For Ag4Sb4Se7S (R3m), which share of Ag replaced by Na brings the formation energy to −0.624 eV/atom, within 0.020 eV/atom? We calculate it with PBEsol, using VASP. Only 0, 25, 50, 75 and 100 % are possible settings for a run here.

Run one, at 75 %: −0.513 eV/atom.

Too high, and with a single point the direction is unclear. A second run at 100 % gives −0.636 eV/atom.

That is within the tolerance, so the search stops here.